The share of S replaced by Se at which the lattice parameter a of ZnHgTeS (Cm) reaches 7.5201 Å, within 0.0100 Å, is sought by calculations with PBE in VASP. Calculations can be carried out at 0, 25, 50, 75 and 100 % and at no other settings.

The search is started at 25 %, where 7.4252 Å is obtained. The value falls short of the target. Since the direction is not known from a single run, a second run is made at 50 %, giving 7.4749 Å. A straight-line estimate through the last two points gives about 73 %. The nearest available setting is 75 %, and it yields 7.5269 Å. With this, 7.5201 Å is reached within the tolerance, and no further setting is tried.